## In-plane stress of WMoN2 (P-6m2) as a function of biaxial strain in the (0001) plane

We determine, with PET-OMat-S in UPET, the biaxial strain in the (0001) plane at which WMoN2 (P-6m2) attains an in-plane stress of −9.613 GPa to within 2.000 GPa. The accessible settings are restricted to -2.4, -1.2, +1.2 and +2.4 %.

The first run, at +2.4 %, gives 14.552 GPa. The result so far is too high. Given that more stretching needs more tensile stress, −1.2 % is run next and yields −8.258 GPa. This meets the target of −9.613 GPa within tolerance, ending the search after two runs.